Adjusting biaxial strain in the (010) plane to reach a set minimum direct gap in NaLi2Bi3S6 (C2/m)

This search looked for the biaxial strain in the (010) plane that brought the minimum direct gap of NaLi2Bi3S6 (C2/m) to 1.44 eV, with a tolerance of 0.01 eV, using PBE in the unnamed code. The set of settings at which runs could be made was restricted to -1.5, 0, +1.5 and +3 %.

The search began at 0 %, which gave 1.48 eV.

Being too high, the first result alone did not indicate which way to move. A second run at +1.5 % gave 1.52 eV.

The last two runs, joined by a straight line, pointed to about -1.5 %. At -1.5 %, the closest available setting, the result was 1.41 eV.

Between the neighbouring settings -1.5 % and 0 % the result crossed the target of 1.44 eV, but neither setting gave a value within the tolerance, so no setting was found. The closest was -1.5 % at 1.41 eV. On a straight line between the two results, the target was reached at about -0.9 %.

All runs were recorded in the following table in the sequence in which they were made.

| strain (%) | minimum direct gap (eV) |
|---|---|
| 0 | 1.48 |
| 1.5 | 1.52 |
| -1.5 | 1.41 |